# Which pressure brings the volume per atom of Ge7TeSe6 (C2/m) to a set value?

You vary the pressure for Ge7TeSe6 (C2/m) until its volume per atom comes to 22.4 Å³ within 0.1 Å³. The calculations run in MACE 0.3.16 with MACE-MPA-0. For this task, you pick your runs from 0, 1.5, 3 and 4.5 GPa and from nothing else.

The first run, at 4.5 GPa, gives 21.8 Å³.

The current value is too low. From physics we know that pressure lowers the volume per atom, so 3 GPa is the sensible next choice. It yields 22.2 Å³.

The last step went the right way but not far enough, so the next run goes further, to 1.5 GPa. It gives 22.7 Å³.

No setting reaches the target of 22.4 Å³. The neighbouring settings 1.5 GPa and 3 GPa give results on either side of it, but neither lies within the tolerance. The closer one is 3 GPa, with 22.2 Å³. A straight line between the two results crosses the target at about 2.4 GPa.